The aim is to find, among 9 crystals of space group Cm, one whose shear modulus equals 30.8 GPa within 3.0 GPa. Candidates are calculated one at a time with PET-OMAD-S, using UPET 0.3.1.

The following table lists the mean nearest-neighbour distance of the candidates, taken from earlier calculations.

```
candidate,mean nearest-neighbour distance (Å)
Si4GeSn2C5,1.9931
Si2SnC,2.0688
Al5Ga2InN8,1.9136
Al2InAsP2,2.4061
YScB4N6,1.6736
GaIn2AsP2,2.4531
Al3Ga3InAs7,2.4647
Ga2In3As5,2.5268
ZnHgS2,2.3912
```

Earlier results for crystals of space group Cm show that those with a larger mean nearest-neighbour distance mostly have a lower shear modulus. This guides the choice of candidates.

1. For Al2InAsP2, the first candidate, the shear modulus comes out as 35.0 GPa.
2. The value is too high. We therefore turn to GaIn2AsP2, whose mean nearest-neighbour distance is larger at 2.4531 Å, and obtain 31.5 GPa.

This crystal is therefore the one sought, found after two runs.